## A target Debye temperature among crystals that contain titanium

The question is which of 12 crystals that contain titanium has a Debye temperature of 660 K, within 10 K. The Debye temperature is calculated one candidate at a time with PET-MAD-S 1.6 in UPET 0.3.1.

Earlier calculations provide one volume per atom per candidate. The table lists these values.

```
candidate             volume per atom (Å³)
Ti2RuMo (P4/mmm)                      15.2
Ti2MoCN2 (P3m1)                        9.9
Zr2HfTiN4 (Imm2)                      11.3
HfTiPC (P3m1)                         13.9
Ti2Al3C4 (P6_3/mmc)                   10.8
Ti4TaC2N3 (R3m)                       10.0
HfTiWMoSi4 (Pmm2)                     15.4
HfTi4N5 (Immm)                        10.0
TiWGeC (R3m)                          13.4
TiNb2Si6 (C222)                       14.3
Ti3S4 (P6_3/m)                        18.8
TiNb2AlC2 (P6_3/mmc)                  13.0
```

The choice of candidates follows a trend seen in earlier results for crystals that contain titanium. In these, a larger volume per atom usually comes with a lower Debye temperature. We start with TiWGeC. The calculation gives 394 K. The value is below the target. The next candidate needs a smaller volume per atom. Ti2MoCN2 has 9.9 Å³ and gives 684 K. The value is above the target. The next candidate needs a larger volume per atom. Ti4TaC2N3 has 10.0 Å³ and gives 719 K. For Ti4TaC2N3, the result went the wrong way. The volume per atom alone does not determine the outcome. To lower the result, the search moves to a larger volume per atom, selecting Ti2Al3C4 (10.8 Å³). The value obtained is 911 K. Contrary to expectation, Ti2Al3C4 moved the result away from the target. The volume per atom is only a rough guide. A larger volume per atom is sought because the last value is too high. The candidate TiNb2AlC2 (13.0 Å³) is taken and gives 663 K. This crystal fulfils the target of 660 K. The search is complete.